### Which biaxial strain in the (0001) plane yields the wanted band gap in MoS2 (P6_3/mmc)

The goal is the biaxial strain in the (0001) plane at which MoS2 (P6_3/mmc) has a band gap of 0.740 eV, to within 0.006 eV. Each run uses PBE+D3(BJ) in the unnamed code. The choice of setting is limited to 0, +0.75, +1.5 and +2.25 %.

A first calculation at 0 % gives 0.773 eV.

The result is too high, and the first run sat at the edge of the range. So only one direction is left. Running +1.5 % gives 0.740 eV.

That is within the tolerance, so no further run is needed. Total: two runs.